Choosing the pressure that gives Nb (bcc) its target volume per atom

Problem: at which pressure does the volume per atom of Nb (bcc) reach 17.447 Å³, to within 0.040 Å³? This is answered by calculations with r2SCAN in GPAW 26.7.0. The available settings are 0, 2, 4, 6 and 8 GPa. Runs cannot be performed anywhere else.

We start at 0 GPa and obtain 18.026 Å³. At present the value is too high. It is known that pressure lowers the volume per atom, so the search moves to 4 GPa. This gives 17.642 Å³. A straight line through the two latest results meets the target near 6.0 GPa, so the next run is at 6 GPa: 17.462 Å³. The result agrees with the target of 17.447 Å³ within the tolerance, so no further runs are needed.

For reference, all of the runs are set out below in the order in which they were made.

| pressure (GPa) | volume per atom (Å³) |
|---|---|
| 0 | 18.026 |
| 4 | 17.642 |
| 6 | 17.462 |